Our goal is a crystal with an effective electron mass of 0.40 mₑ, within 0.01 mₑ, among 15 crystals that contain indium. With LAK in VASP 6.6.1, we calculate one candidate at a time until we find one.

The table below lists the minimum direct gap of every candidate, taken from earlier calculations.

| candidate | minimum direct gap (eV) |
|---|---|
| Al2InAs3 (P3m1) | 1.546 |
| Al2InSb3 (P3m1) | 0.990 |
| AlInCdO4 (R3m) | 1.744 |
| Ga3In2As5 (Imm2) | 0.496 |
| AlGaInAs3 (P3m1) | 0.792 |
| ScInBN3 (P3m1) | 2.136 |
| LuScIn2N4 (Cm) | 1.906 |
| AlIn3P4 (Pm) | 1.918 |
| AlGaInN3 (P3m1) | 1.423 |
| AlIn2BN4 (Cm) | 1.118 |
| GaInAsP (P-4m2) | 1.021 |
| Sc2Al2InN5 (R-3m) | 2.920 |
| ScIn3N4 (P3m1) | 1.048 |
| Al2InAsP2 (P3m1) | 1.865 |
| Al2InP3 (P3m1) | 2.761 |

Since earlier results for crystals that contain indium show that those with a larger minimum direct gap mostly have a larger effective electron mass, we let the minimum direct gap guide our choice.

Our first choice is AlInCdO4. Its effective electron mass is 0.27 mₑ. Because the value is below the target, we look for a larger minimum direct gap and take ScInBN3 (2.136 eV). Its result is 0.41 mₑ. That makes this crystal the one sought, and no further candidates need to be checked.